Using PBEsol in Quantum ESPRESSO 7.5, we search for the biaxial strain in its plane at which the minimum direct gap of Sn4SeS3 (single layer) equals 0.98 eV to within 0.01 eV. The calculations, however, can be carried out only at 0, +0.75, +1.5 and +2.25 %, so any answer has to come from among these settings.

The first run, at 0 %, gives 0.93 eV.

A value that is too low at an end of the range tells us which way to go, since settings exist on one side only. The next step is +0.75 %, and this run gives 0.97 eV. That falls within the tolerance, so no further runs are needed, and the search is complete after two runs.